**Progress on finding the pressure that gives PdPt3Si2Ge2 (Pm) the wanted lattice parameter a**

Our aim was to locate the pressure at which PdPt3Si2Ge2 (Pm) has a lattice parameter a of 5.673 Å, allowing a deviation of 0.004 Å, and we did this through a series of r2SCAN calculations in VASP. Our runs are restricted to 0, 2, 4 and 8 GPa, which means any answer must come from among these points.

At 4 GPa, the first calculation returned 5.635 Å. Since pressure usually shortens the lattice parameters, and the value found so far was too low, the search shifted to 2 GPa, where the result was 5.654 Å. A linear estimate from the latest two points places the target at roughly 0.0 GPa, and the run at the nearest setting, 0 GPa, returned 5.674 Å. Since this is within the tolerance, the search was complete.